Among 11 crystals that contain iridium, we looked for a crystal whose maximum zone-centre phonon frequency without LO shift came to 409 cm⁻¹, to within 3 cm⁻¹, running PET-OMAD-S in UPET for one candidate at a time.

The table below gave the mean atomic mass of each candidate, known before the search started.

<table>
<tr><th>candidate</th><th>structure</th><th>mean atomic mass (u)</th></tr>
<tr><td>Ti2Ir</td><td>I4/mcm</td><td>96.0</td></tr>
<tr><td>MgIrAs2</td><td>R3m</td><td>91.6</td></tr>
<tr><td>AgIr3</td><td>P4/mmm</td><td>171.1</td></tr>
<tr><td>Mn3Ir</td><td>P6_3/mmc</td><td>89.3</td></tr>
<tr><td>AgIrRu2</td><td>Pmm2</td><td>125.6</td></tr>
<tr><td>IrRuGe2</td><td>Pmc2_1</td><td>109.6</td></tr>
<tr><td>CaIr2</td><td>cubic Laves</td><td>141.5</td></tr>
<tr><td>CdIr4</td><td>R-3m</td><td>176.3</td></tr>
<tr><td>AlIr</td><td>CsCl type</td><td>109.6</td></tr>
<tr><td>PdIrGe</td><td>P4/nmm</td><td>123.8</td></tr>
<tr><td>Co2IrSi3</td><td>P4/mmm</td><td>65.7</td></tr>
</table>

For crystals that contain iridium, earlier results suggested that when the mean atomic mass was higher, the maximum zone-centre phonon frequency without LO shift was mostly lower. That steered the choice.

The first candidate was AgIr3, and its maximum zone-centre phonon frequency without LO shift came out as 214 cm⁻¹.

Since the result was below the target, we moved to a lower mean atomic mass and took Co2IrSi3 (65.7 u), which gave 408 cm⁻¹.

That result met the target, and we were done after two runs.